## The density of ZnSiB2C (Pmn2_1) as a function of pressure

The question for ZnSiB2C (Pmn2_1) is which pressure puts its density at 3.81 g/cm³, allowing 0.02 g/cm³ either way. We find out with PBEsol calculations in GPAW. Only the settings 0, 1.5, 3, 4.5 and 6 GPa were available for the calculations.

We start at 4.5 GPa, which gives 3.71 g/cm³.

The value so far is too low. Since pressure raises the density, the next setting should lie on the side that corrects this, so we try 6 GPa, which gives 3.80 g/cm³.

Since the result now agrees with the target within the tolerance, no further runs are needed.